# Selecting one of the crystals that contain chromium by its maximum atomic spin moment

Among 11 crystals that contain chromium, I looked for one with a maximum atomic spin moment of 1.03 μB within 0.10 μB, calculating the maximum atomic spin moment with LDA in CP2K 2026.2 for one candidate at a time. All calculations start from structures that I relaxed previously with PBEsol.

From earlier calculations, I compiled the density of states near the Fermi level of all candidates, as listed below.

| candidate | structure | DOS within 0.2 eV of the Fermi level (states/eV per atom) |
|---|---|---|
| CrNiAs2 | P-3m1 | 0.817 |
| KCrF3 | cubic perovskite | 0.183 |
| CrFeAsP | P3m1 | 1.331 |
| Ti3CrC2N2 | Cmmm | 0.570 |
| La2MnCrS6 | Fm-3m | 0.330 |
| CrFeSiGe | P2_1 | 0.830 |
| Ti2CrN3 | P-3m1 | 0.487 |
| CrMoSi2 | P2_1 | 0.783 |
| KCrAs | P4/nmm | 0.831 |
| MnCrAsP | P3m1 | 0.770 |
| Cr4AlPbC2 | P-6m2 | 0.927 |

Among crystals that contain chromium, a higher density of states near the Fermi level has in earlier calculations mostly gone together with a smaller maximum atomic spin moment, and I relied on this to choose the next candidate.

My first calculation was for KCrF3, giving 3.99 μB. This is too high, so I turned to a crystal with a higher density of states near the Fermi level: KCrAs, whose density of states near the Fermi level is 0.831 states/eV per atom. It gave 2.23 μB. A straight line through the last two results puts the target at a density of states near the Fermi level of about 1.273 states/eV per atom. Of the remaining candidates, CrFeAsP comes closest, at 1.331 states/eV per atom, and it gave 0.00 μB. The value falls short of the target. I therefore chose a candidate with a lower density of states near the Fermi level, namely Cr4AlPbC2 (0.927 states/eV per atom), and obtained 0.99 μB. With this result inside the tolerance, I identified this crystal as the one sought.